The task is to find, among 9 crystals of the Cu3Au type, one with a Fermi velocity of 8.958 ×10⁵ m/s, to within 0.200 ×10⁵ m/s. Each candidate needs its own WC calculation in GPAW. The table below lists the mean nearest-neighbour distance of each candidate, taken from earlier calculations.

| candidate | mean nearest-neighbour distance (Å) |
|---|---|
| MgAu3 | 2.90 |
| Ag3Pt | 2.84 |
| MnAg3 | 2.85 |
| MnAu3 | 2.88 |
| GaAu3 | 2.89 |
| MnCu3 | 2.58 |
| TiIr3 | 2.72 |
| NbZn3 | 2.74 |
| Ni3Pd | 2.54 |

For crystals of the Cu3Au type, previous calculations show that mean nearest-neighbour distance and Fermi velocity mostly rise together. A larger mean nearest-neighbour distance thus points to a higher Fermi velocity, and we choose accordingly.

First you compute TiIr3 and get 4.811 ×10⁵ m/s.

That is too low, so the next candidate has a larger mean nearest-neighbour distance: MgAu3, with 2.90 Å. It gives 10.482 ×10⁵ m/s.

A straight line through the two latest results reaches the target at a mean nearest-neighbour distance of about 2.85 Å. The best match left is MnAg3 (2.85 Å), and it yields 5.201 ×10⁵ m/s.

A linear estimate from the last two results points to a mean nearest-neighbour distance near 2.89 Å. The closest remaining candidate is GaAu3 (2.89 Å), which yields 9.035 ×10⁵ m/s.

That matches the target of 8.958 ×10⁵ m/s, and the search ends after four runs.